The question is at which biaxial strain in the (0001) plane the Fermi velocity of B2SbN (P3m1) comes to 3.360 ×10⁵ m/s, within 0.050 ×10⁵ m/s. It was answered by calculations with PBE using VASP. The settings available for the runs are limited to -1, 0, +1 and +2 %.

At 0 %, the first calculation yielded 3.901 ×10⁵ m/s.
As the value was too high and the direction of change was not yet known, a second run was made at +2 %. It gave 3.338 ×10⁵ m/s.
The value agrees with the target of 3.360 ×10⁵ m/s within the tolerance, and the search was therefore stopped after two runs.